We ask which of 12 crystals of space group P2/m has a formation energy of -1.61 eV/atom, within 0.06 eV/atom. We compute the formation energy for one candidate at a time with PET-OMAD-S in UPET 0.3.1. Previous calculations provide the mean nearest-neighbour distance for all candidates. The table below collects them.

| candidate | mean nearest-neighbour distance (Å) |
|---|---|
| W3MoSi8 | 2.59 |
| Zn3Pt4Si3 | 2.44 |
| Ti2SiGe | 2.60 |
| Zr2TiN3 | 2.19 |
| TiNbMo2 | 2.71 |
| Nb3MoSi8 | 2.64 |
| Y2ScAlN4 | 2.24 |
| TiPd2PtGe2 | 2.61 |
| Sn2Pb2P2BrCl | 2.89 |
| GePb3 | 2.96 |
| YIn5N6 | 2.31 |
| Sc4Sb2AsP | 2.72 |

In earlier results for crystals of space group P2/m, a larger mean nearest-neighbour distance usually accompanies a higher formation energy. Candidates are chosen with this in mind.

Zr2TiN3 is calculated first. The result is -1.92 eV/atom. This falls short of the target. The next candidate has a larger mean nearest-neighbour distance. We choose YIn5N6, with 2.31 Å, which yields -0.19 eV/atom. Fitting a straight line to the last two results gives a mean nearest-neighbour distance of about 2.21 Å. Of the candidates left, Y2ScAlN4 lies closest with 2.24 Å. The calculation returns -1.64 eV/atom. With this result inside the tolerance, the search identifies this crystal and stops.